SnCO4 (Cc): adjusting biaxial strain in the (001) plane to reach a target in-plane stress

This search concerns SnCO4 (Cc): which biaxial strain in the (001) plane gives an in-plane stress of 1.58 GPa, within 0.20 GPa? Each run is a PBEsol calculation in GPAW 26.7.0. Only the settings -2, -1, +1 and +2 % are available, so the search is limited to these values.

First setting: +2 %. Result: 2.04 GPa.

The value so far is too high. Since more stretching needs more tensile stress, we move to +1 %, which gives 1.05 GPa.

Between the neighbouring settings +1 % and +2 % lies the target of 1.58 GPa, and neither result is within the tolerance. The nearest is +2 %, at 2.04 GPa. Linear interpolation between the two results places the target at roughly +1.5 %.